## Finding the pressure that gives SiC (R3m) a chosen lattice parameter c

For SiC (R3m), the question is at which pressure the lattice parameter c reaches 60.26 Å, within 0.03 Å. Calculations with LDA in SIESTA 5.4.2 answer it one run at a time. It helps to keep in mind that the calculations cover just 0, 1.5, 3 and 6 GPa, and nothing beyond these settings.

The first run, at 3 GPa, gives 60.01 Å. The value so far is too low. Since pressure usually shortens the lattice parameters, the next setting to try is 1.5 GPa, on the side this points to. It gives 60.13 Å. A linear estimate from the last two runs puts the target near -0.1 GPa. The nearest setting we can use is 0 GPa, and it yields 60.27 Å. The target of 60.26 Å has now been reached closely enough, and the search finishes after three runs.

A summary of all these runs, in the order in which they were made, is given in the table.

```
pressure (GPa)  c (Å)
3               60.01
1.5             60.13
0               60.27
```